# Screening crystals of space group P4_12_12 by band gap

The question is which of 9 crystals of space group P4_12_12 has a band gap of 4.17 eV, within 0.20 eV. The band gap is calculated for one candidate at a time with HSE06@PBE in GPAW 26.7.0. The crystal structures had been relaxed with PBE before these calculations.

Each candidate's mean atomic mass is already available and appears in the table below.

```
candidate  mean atomic mass (u)
BaPt2Te3                    152
BaPt2Se3                    127
SiO2                         20
LiAlO2                       16
SnF2                         52
CO2                          15
SeO2                         37
BaPt2S3                     104
TeO2                         53
```

For crystals of space group P4_12_12, earlier results suggest that a higher mean atomic mass mostly goes with a smaller band gap, and the choice of candidates follows this. I start with TeO2, which gives 3.88 eV. Too low, so I pick SnF2, whose mean atomic mass is lower at 52 u. Its result is 4.15 eV. The search is complete after two runs, since this crystal is the one that was looked for.